## Locating a crystal with a given mean nearest-neighbour distance among crystals of space group P-6m2

Which of 13 crystals of space group P-6m2 has a mean nearest-neighbour distance of 2.0451 Å, within 0.0200 Å? This is found by calculations with PBEsol in the unnamed code, one candidate at a time. The mean atomic mass of each candidate is available beforehand. It is shown here.

\begin{tabular}{lr}
\hline
candidate & mean atomic mass (u) \\
\hline
TiAl2Rh & 51.2 \\
Cu2AgSb & 89.2 \\
ScAl3C3 & 23.1 \\
Al2CO & 20.5 \\
HfGeN2 & 69.8 \\
La2ScAlO6 & 44.6 \\
NbRuMoC & 75.5 \\
Mg4As2Te & 53.5 \\
HfAlWC & 100.3 \\
MgIn2SnO6 & 46.9 \\
Ta2W3C5 & 97.3 \\
Co3Pd & 70.8 \\
TaAlMoC & 79.0 \\
\hline
\end{tabular}

The choice is guided by earlier results for crystals of space group P-6m2. In these, a higher mean atomic mass mostly went with a larger mean nearest-neighbour distance.

The search begins with HfGeN2. It gives 2.2655 Å. The value is too high. The next candidate, La2ScAlO6, has a lower mean atomic mass (44.6 u). For it, 2.0408 Å is obtained. The crystal sought has therefore been found.